The task was to determine the pressure that brings the lattice parameter a of AlB2N3 (C2/m) to 13.368 Å within 0.020 Å. I used rev-vdW-DF2 in VASP 6.6.1 for this. Runs are possible only at the following settings: 0, 0.5, 1 and 1.5 GPa.

At 0 GPa, the first calculation gave 13.526 Å. It is known that pressure usually shortens the lattice parameters. As the value was too high, the next run used 0.5 GPa, and the result was 13.359 Å. With this result the target is met within the tolerance, after two runs. Between the runs, exactly 13.368 Å would lie at about 0.473 GPa, by interpolation.